## Finding the share of S replaced by Se that gives ZrS2 (P2_1/c) its desired density

At which share of S replaced by Se does the density of ZrS2 (P2_1/c) reach 4.50 g/cm³, within 0.10 g/cm³? Calculations with r2SCAN+D3(BJ) in the unnamed code are used to answer this question. Within this study, a crystal can be computed at 0, 37.5, 62.5, 75 and 100 % only.

At 37.5 %, the starting point, the calculation returns 4.92 g/cm³. The value exceeds the target. Since one point alone gives no direction, a further run follows at 75 %, yielding 5.62 g/cm³. The two latest results, joined by a straight line, suggest about 15 %. At 0 %, the closest available value, the calculation gives 4.24 g/cm³. Between the neighbouring settings 0 % and 37.5 %, the results straddle 4.50 g/cm³, and neither is close enough to count as a success. Of the two, 0 % comes nearer, giving 4.24 g/cm³. A linear estimate places the target at roughly 14 %.

The runs described above are gathered here in a single table, arranged in the order of their execution.

| share replaced (%) | density (g/cm³) |
|---|---|
| 37.5 | 4.92 |
| 75 | 5.62 |
| 0 | 4.24 |